At which biaxial strain in the (001) plane does the volume per atom of Mg2ZnO3 (C2/m) come to 9.92 Å³, within 0.02 Å³? The following runs with MACE-MPA-0 in MACE settle this. Runs are limited to -1.5, -0.75, 0, +0.75 and +1.5 %, and no other setting can be chosen.

The search begins with a run at 0 %, which gives 9.82 Å³. So far the result is too low, and stretching a crystal usually gives it more volume. The search therefore moves to +1.5 %, on the side that corrects this, and obtains 10.03 Å³. A straight line through the last two runs reaches the target at about +0.71 %. The nearest setting available is +0.75 %, which gives 9.93 Å³. With that, the target is reached within the tolerance and the workflow stops.